For MoO3 (Pnma), I'm looking for the biaxial strain in the (100) plane that gives a volume per atom of 12.431 Å³ ± 0.009 Å³, using r2SCAN+rVV10 in VASP. The settings we could run are -0.8, 0, +0.8 and +1.6 %. Nothing in between was computed.

At +0.8 % the result is 12.368 Å³. Stretching a crystal usually gives it more volume. Given that the value is too low, +1.6 % is the sensible next setting, and it gives 12.437 Å³. Good enough. The search ends here, after two runs in total. Interpolated, the setting for exactly 12.431 Å³ is about +1.530 %.